Identifying a crystal with a given minimum direct gap among crystals of space group Pmmm

To determine which of 15 crystals of space group Pmmm has a minimum direct gap of 1.9 eV (tolerance 0.2 eV), successive HSE06@PBE calculations were performed in GPAW 26.7.0, one candidate at a time. The crystal structures used in these calculations had previously been relaxed with PBEsol.

The following table gives the known mean atomic mass of each candidate.

| candidate | mean atomic mass (u) |
|---|---|
| Cs2SnPbIBr5 | 111.81 |
| SiGeSn2O8 | 38.84 |
| Tl2SnPbIBr5 | 126.11 |
| NaZnHI2 | 68.64 |
| ZrGe3O8 | 36.43 |
| CsPbIBrCl | 116.47 |
| ZrHfSiSnO8 | 45.38 |
| Mg3ZnO4 | 25.29 |
| BaCaZrHfO6 | 54.31 |
| Si2SnPbO8 | 42.51 |
| Zr2SiGeO8 | 34.26 |
| Cs2SnPbBr3Cl3 | 93.78 |
| Cs2Pb2I3Br3 | 130.06 |
| SiSn3O8 | 42.68 |
| NaMgHBr2 | 41.62 |

In previous work on crystals of space group Pmmm, crystals with a higher mean atomic mass were found for the most part to have a smaller minimum direct gap. This observation informed the order in which candidates were examined.

The initial candidate was Si2SnPbO8, whose minimum direct gap came out at 2.6 eV.

To lower the value, a candidate with a higher mean atomic mass was selected. BaCaZrHfO6, with 54.31 u, gave 5.3 eV.

The result for BaCaZrHfO6 moved away from the target, contrary to the rule of thumb, which indicates that the mean atomic mass is not the only factor. The search was nevertheless continued. With the result above the target, the search moved to Cs2Pb2I3Br3, whose mean atomic mass is higher at 130.06 u, and obtained 1.6 eV.

Joining the last two results by a straight line gives a mean atomic mass of approximately 123.92 u for the target. The candidate nearest to this, Tl2SnPbIBr5 (126.11 u), returned 0.9 eV.

Tl2SnPbIBr5 did not follow the expected trend and moved the result away from the target. Since the mean atomic mass evidently does not account for everything, further candidates were calculated. To raise the value, a candidate with a lower mean atomic mass was selected. Cs2SnPbBr3Cl3, with 93.78 u, gave 1.3 eV.

To raise the value, a candidate with a lower mean atomic mass was selected. NaZnHI2, with 68.64 u, gave 1.9 eV.

NaZnHI2, at 1.9 eV, fulfils the criterion, and the search concluded after six runs.